The question was at which biaxial strain in the (001) plane the volume per atom of SiO2 (I-42d) reached 14.93 Å³, within 0.02 Å³. It was answered with SevenNet-0+D3(BJ) calculations in SevenNet. Runs were available for 0, +0.5, +1 and +1.5 %, and only for these.

At 0 %, the starting point, the result was 14.79 Å³. The result up to this point was too low, and stretching a crystal usually gives it more volume. The search accordingly moved to +0.5 %, where the value was 14.92 Å³. The search ended here, since the result was within the tolerance.